Selecting a crystal by its bulk modulus from among crystals that contain lanthanum

Which of 11 crystals that contain lanthanum has a bulk modulus of 139 GPa, within 6 GPa? The bulk modulus is calculated for one candidate at a time, with MACE-MPA-0 in MACE. For each candidate, the volume per atom has already been calculated. These values are collected in the following table.

```
candidate    structure  volume per atom (Å³)
La2AlGaO6          R-3                 11.64
La3Pb       Cu3Au type                 32.69
LaLu2YO6         P-3m1                 15.48
LaTiAl2O6       P4/mmm                 10.36
LaScO3            P2/m                 14.34
LaYTaNbO8           C2                 13.46
La2Ga8Co        P4/mmm                 20.17
LaTi2AgO6       P4/mmm                 12.06
La2MgGeO6       P4/mmm                 11.93
LaGaInNi          Cmmm                 22.20
La2TlCdAg4      P4/mmm                 24.56
```

Earlier results for crystals that contain lanthanum show that those with a larger volume per atom mostly have a lower bulk modulus. This guides the choice of the next candidate.

1. The calculation for La2MgGeO6, the first candidate, yields 167 GPa.
2. This is too high, so a crystal with a larger volume per atom is chosen next: LaLu2YO6, with a volume per atom of 15.48 Å³. It gives 139 GPa.

The result falls within the tolerance, and the search among the crystals stops here after two runs.